Which of 8 crystals that contain aluminium has an effective electron mass of 0.122 mₑ, within 0.020 mₑ? We calculate the effective electron mass for one candidate at a time, with PBE in VASP. Earlier calculations give the following band gap for the candidates:

```
candidate,structure,band gap (eV)
Al3SbAs2,C222_1,1.283
RbAlGeO4,P6_3,3.743
YAl2GaO6,R3,4.051
Al2Ga3SbAs3P,Cm,0.463
AlGa5As6,C222,0.412
Al4Sb3As,Amm2,0.422
ScAlP2,P3m1,1.649
AlGaO3,R-3c,2.850
```

The choice is guided by earlier results for crystals that contain aluminium: there, a larger band gap mostly means a larger effective electron mass. The first calculation, for ScAlP2, gives 0.889 mₑ. The result is above the target, so the next candidate has a smaller band gap. AlGa5As6, at 0.412 eV, gives 0.027 mₑ. A linear estimate from the last two results places the target near a band gap of 0.548 eV. The closest remaining candidate is Al2Ga3SbAs3P, at 0.463 eV, which gives 0.053 mₑ. Below target. The next candidate, Al3SbAs2, has a larger band gap of 1.283 eV and gives 0.115 mₑ. With the target, 0.122 mₑ, met, this is the crystal sought. The search ends after four runs.